Aim: among 8 crystals that contain gallium, find one with a band gap of 0.74 eV (tolerance 0.07 eV). Each candidate is calculated in turn with B3LYP, using VASP. Geometries: taken from a prior relaxation with HSE06.

Each candidate's mean atomic mass, known beforehand, is listed below.

```
candidate      structure  mean atomic mass (u)
GaSb            wurtzite                 95.74
Ga4SbP3           P6_3mc                 61.70
GaP             wurtzite                 50.35
GaCuO2              R-3m                 41.32
Ga8Sb7P             P3m1                 90.07
Ga2SbP            Pmc2_1                 73.05
Al8Ga2SbAs5P4         C2                 48.78
Al4GaSb3P2          Imm2                 60.49
```

For crystals that contain gallium, a higher mean atomic mass has mostly gone with a smaller band gap in earlier results. This guides the choice here. First candidate: Ga4SbP3, band gap 1.70 eV. Result above target. Next candidate Ga8Sb7P, whose mean atomic mass of 90.07 u is higher. It gives 0.76 eV. Match found: this is the crystal that was looked for. Search closed.